**Screening crystals of space group P3_221 for a target band gap**

We look among 10 crystals of space group P3_221 for one with a band gap of 3.49 eV, within 0.10 eV. Each candidate is calculated separately with HSE06 in VASP 6.6.1. The structures used here were not relaxed with the same method: they had been relaxed with r2SCAN beforehand.

For each candidate we already have the mean atomic mass, which is shown here.

```
candidate  mean atomic mass (u)
SnO2                         50
SiSe2                        62
HgS                         116
SiS2                         31
HgSe                        140
SiO2                         20
HgTe                        164
TiO2                         27
S                            32
Se                           79
```

In earlier work on crystals of space group P3_221, crystals with a higher mean atomic mass mostly had a smaller band gap. We rely on this trend, within crystals of space group P3_221, to pick the next candidate.

Our first candidate, SiSe2, gives 2.58 eV. The result is below target, so S, with a lower mean atomic mass of 32 u, is next. It gives 3.27 eV. From the last two results, a linear estimate gives a mean atomic mass of about 22 u. Among the crystals not yet calculated, SiO2 is closest with 20 u. Its result is 7.81 eV. Drawing a straight line through the last two results, we expect the target at a mean atomic mass of roughly 31 u. We take SiS2 (31 u) and obtain 3.55 eV. The search ends here, since this is the crystal we wanted.